Using r2SCAN in the unnamed code, I searched for the biaxial strain in the (010) plane at which Ti4W3MoSi8 (Pm) has a density of 7.640 g/cm³, with a tolerance of 0.008 g/cm³. In practice, runs were possible at the following settings and no others: -0.8, 0, +0.8 and +1.6 %.

The search began with a run at 0 %, giving 7.695 g/cm³. It is known that stretching a crystal usually lowers its density. As the result up to this point was too high, this pointed towards +1.6 %, which gave 7.599 g/cm³. A linear estimate based on the last two runs gives about +0.92 %. The nearest available setting is +0.8 %, and there the result is 7.643 g/cm³. This is within the tolerance, so the search ended here.